# Finding the biaxial strain in the (0001) plane that gives Ti3Mo3Si2C4 (P3m1) a target mean nearest-neighbour distance

We determine the biaxial strain in the (0001) plane at which the mean nearest-neighbour distance of Ti3Mo3Si2C4 (P3m1) reaches 2.1907 Å within 0.0005 Å, using PET-OMAD-S calculations in UPET. Runs are available at -0.8, 0, +0.8 and +1.6 % and at no intermediate values.

The first run, at 0 %, gives 2.1872 Å. At this stage the result is too low. It is known that stretching a crystal usually moves its atoms apart. The search therefore moves to +0.8 %, which yields 2.1908 Å. Since this matches the target of 2.1907 Å within the tolerance, no further runs are needed. The interpolated setting for exactly 2.1907 Å is about +0.778 %.